This entry determines the biaxial strain in the (001) plane at which the transverse speed of sound of CaS (rock salt) reaches 3.908 km/s, within 0.007 km/s, using PBEsol calculations in Quantum ESPRESSO. Runs exist for 0, +0.8, +1.6 and +2.4 % only.

Starting at +2.4 % yields 3.855 km/s. Too low a value at the very first setting, which lies at one end of the range, leaves settings on one side only. Of these, +0.8 % is tried next and gives 3.929 km/s. A straight line through the last two runs reaches the target at about +1.25 %. The nearest available setting is +1.6 %, which gives 3.894 km/s. Settings +0.8 % and +1.6 % sit next to each other, and their results enclose 3.908 km/s without either falling within the tolerance. Closest is +1.6 %, giving 3.894 km/s. A linear estimate puts the target at about +1.28 %.